# Searching crystals that contain nitrogen for a wanted band gap

Out of 10 crystals that contain nitrogen, which one has a band gap of 6.07 eV (within 0.10 eV)? To find out, we calculated the band gap for the candidates one after the other, using G0W0@PBE in VASP 6.6.1. The geometries were relaxed first, using PBE, and then kept fixed for these calculations. To guide the search, the table shows the known mean atomic mass of each candidate.

| candidate | mean atomic mass (u) |
|---|---|
| BN (zinc blende) | 12 |
| GaAl3N4 (Pm) | 26 |
| GaAlN2 (Pmn2_1) | 31 |
| InBN2 (R3m) | 38 |
| GaAl3N4 (P3m1) | 26 |
| AlGaBN3 (P3m1) | 25 |
| Li2ZrN2 (P-3m1) | 27 |
| Al2GaN3 (Immm) | 28 |
| AlGa2In3N6 (P31m) | 50 |
| AlGa2N3 (I-4m2) | 35 |

Previous results for crystals that contain nitrogen suggest that the mean atomic mass and the band gap tend to move in opposite directions: a higher mean atomic mass mostly means a smaller band gap. We let this guide our choice.

The first candidate is Al2GaN3, and its band gap comes out as 3.82 eV.

This is too low, so next we tried a crystal with a lower mean atomic mass: BN, whose mean atomic mass is 12 u. It gives 6.03 eV.

That is close enough, so this is the one.